The aim is to find the biaxial strain in the (110) plane that gives FeNi (P4/mmm) a volume per atom of 11.242 Å³, to within 0.005 Å³. Runs with r2SCAN in the unnamed plane-wave code settle the question. Runs are available only at the following settings: 0, +0.5, +1 and +1.5 %.

At 0 %, the starting point, the result is 11.152 Å³.

So far the result is too low. It is known that stretching a crystal usually gives it more volume, which points the search toward +0.5 %. That run gives 11.198 Å³.

A linear estimate based on the last two runs suggests +0.98 %. Since +1 % is the nearest setting available, that is where the next run goes. It gives 11.222 Å³.

A linear estimate from the last two runs points to about +1.42 %. The run is made at +1.5 %, the nearest available setting, and yields 11.244 Å³.

This result is close enough to the target of 11.242 Å³, and the search stops after four runs.